Which of 13 point defects in crystals that contain silicon reaches a maximum gap near the Fermi level of 0.4 eV, within 0.1 eV? To answer this, the maximum gap near the Fermi level is computed with r2SCAN in VASP for one candidate at a time.

The following table gives the distance to the site's neighbours of the candidates, taken from calculations made earlier.

| candidate | crystal structure | defect | mean distance to neighbours (Å) |
|---|---|---|---|
| SiSn5C6 | P31m | N-doped, cell of 36 atoms | 2.17 |
| LaScSi2O7 | C2 | 7.14% N | 1.70 |
| Si3Ge3N8 | Pm | S-doped, cell of 28 atoms | 2.22 |
| Si4Ge | Cm | 16.7% Ga | 2.39 |
| Si3Ge | P3m1 | Mg-doped, cell of 36 atoms | 2.56 |
| Sc2Si2O7 | Fd-3m | Sn-doped, cell of 44 atoms | 2.09 |
| SnSiO4 | P-42_1m | Ga-doped, cell of 24 atoms | 1.98 |
| Si3GeO8 | C2 | Ga-doped, cell of 24 atoms | 1.82 |
| Zn4Si3GeN8 | P1 | C-doped, cell of 32 atoms | 1.83 |
| Si | diamond | Ru-doped, cell of 54 atoms | 2.32 |
| TiSi4C5 | R3m | Al-doped, cell of 40 atoms | 1.99 |
| Hf2Si3C5 | P3m1 | Y-doped, cell of 40 atoms | 2.25 |
| Si5SnC6 | P3m1 | 4.17% N | 1.95 |

In earlier results for point defects in crystals that contain silicon, crystals whose distance to the site's neighbours is larger mostly have a maximum gap near the Fermi level that is smaller, which serves as a guide for the selection.

Beginning with S-doped Si3Ge3N8, the workflow obtains a maximum gap near the Fermi level of 2.9 eV. With the last result too high, Mg-doped Si3Ge is chosen next for its larger distance to the site's neighbours of 2.56 Å. Its calculation gives 0.4 eV. The result matches the target of 0.4 eV within the tolerance, so the search stops with this crystal.